## Matching a wanted formation energy within crystals that contain tantalum

The aim is to find which of 9 crystals that contain tantalum has a formation energy of -0.16 eV/atom to within 0.03 eV/atom. Candidates are taken one at a time and calculated with PET-OMat-S in UPET.

The candidates and their mean nearest-neighbour distance, as known from earlier calculations, are these:

```
candidate   structure  mean nearest-neighbour distance (Å)
Hf2TaNbGe4       Pmmm                                 2.68
Zr2TiTaN4      P4/mmm                                 2.24
Ta2Co3Mo3        Amm2                                 2.57
HfTaSi2          Pmmm                                 2.66
TiTaNbC3        P-3m1                                 2.21
TaNb3P4            C2                                 2.54
TaMo2          P4/mmm                                 2.76
TaP            I4_1md                                 2.53
TiTa3N2          P3m1                                 2.17
```

To choose among the candidates, we relied on a trend seen in earlier results for crystals that contain tantalum: a larger mean nearest-neighbour distance mostly comes with a higher formation energy.

1. Our first candidate, Hf2TaNbGe4, gives a formation energy of -0.28 eV/atom.
2. The last result falls short, so we go to TaMo2, where the mean nearest-neighbour distance is larger (2.76 Å). The calculation gives -0.14 eV/atom.

This is the crystal we were looking for, so the search ends here.